Here the task is to tune the pressure until the lattice parameter c of ScInW2O8 (P-3m1) is 6.83 Å, within 0.03 Å. The runs are done with PBEsol in VASP 6.6.1. The available runs cover 0, 2, 4, 6 and 8 GPa, and no other settings.

The calculation at 6 GPa comes out at 6.73 Å. So far the value is too low. Since pressure usually shortens the lattice parameters, the next run uses 2 GPa, which gives 7.00 Å. From a straight line through the last two points, the target should lie near 4.5 GPa. The closest setting we can use is 4 GPa, and there the result is 6.85 Å. This lies within the tolerance of the target, so no further runs are needed.